For Ni2CuSn (F-43m), we want the pressure that gives a density of 10.019 g/cm³ within 0.020 g/cm³. Calculations with LDA in CP2K settle this. We can run the calculations at 0, 1.5, 3, 4.5 and 6 GPa, and at no other settings.

Our first run is at 0 GPa. It yields 9.948 g/cm³.

The current result is too low. We know that pressure raises the density, so we move to 3 GPa, and the value there is 10.104 g/cm³.

A linear estimate from the last two runs puts the target near 1.4 GPa. We run at 1.5 GPa, the closest setting available, and get 10.027 g/cm³.

This is within the tolerance, so the search ends here.